## Search over pressure for the target Fermi velocity of La2CoNi (R3m)

We looked for the pressure at which the Fermi velocity of La2CoNi (R3m) comes to 2.026 ×10⁵ m/s, allowing a tolerance of 0.009 ×10⁵ m/s. Each run used PBE in Quantum ESPRESSO 7.5. Bear in mind that we can only look at 0, 2, 4 and 6 GPa, since those are the settings for which runs can be done here.

Starting from 0 GPa, the first result is 2.122 ×10⁵ m/s.

The first run sat at one end of the available settings and its value came out too high. That leaves only the settings on one side, so the next run uses 2 GPa, which gives 2.086 ×10⁵ m/s.

A straight-line estimate through the last two runs lands at about 5.3 GPa. Since 6 GPa is the nearest available setting, that was run next, giving 1.944 ×10⁵ m/s.

A straight line through the last two runs reaches the target at about 3.7 GPa. The nearest available setting is 4 GPa, which gives 2.027 ×10⁵ m/s.

The search is finished: the result lies within the tolerance, reached in four runs.